Which of 9 crystals that contain gallium has a volume per atom of 9.18 Å³, within 0.50 Å³? The volume per atom is calculated with SevenNet-0 in SevenNet, one candidate at a time. The mean atomic mass of each candidate is already known:

```
candidate       structure  mean atomic mass (u)
Ga2In3As2P3           R3m                 72.67
Ga2Sb2As3P            R3m                 79.84
Ga2Pt        antifluorite                111.51
AlGa3Cd2S8             C2                 51.25
AlGaAsP                Cm                 50.65
Zr4AlGaC2           P-6m2                 60.70
Ga3BP4              P-43m                 42.98
Ga4N3F3                Cm                 37.79
Li2VGaO4             P2/m                 24.82
```

Among crystals that contain gallium, those with a higher mean atomic mass have mostly had a larger volume per atom in earlier results, and the choice of candidates follows this.

Starting with AlGaAsP gives 22.22 Å³. Too high. Next is Li2VGaO4, whose mean atomic mass is lower at 24.82 u, giving 9.40 Å³. With the result inside the tolerance of the target, this crystal is the one sought. The search took two runs.